## Exercise: setting the volume per atom of WMoSe2S2 (P-6m2) by changing the pressure

Here the task is to tune the pressure until the volume per atom of WMoSe2S2 (P-6m2) is 17.54 Å³, within 0.08 Å³. The runs are done with SevenNet-l3i5+D3(BJ) in SevenNet 0.13.0. The settings you can choose from are 0, 2, 4, 6 and 8 GPa, and nothing in between can be run.

At 0 GPa, the first calculation gives 18.53 Å³. The current value is too high. We know that pressure lowers the volume per atom. That points to 4 GPa as the next setting, and it gives 17.49 Å³. We are within the tolerance now, so the search stops here after two runs.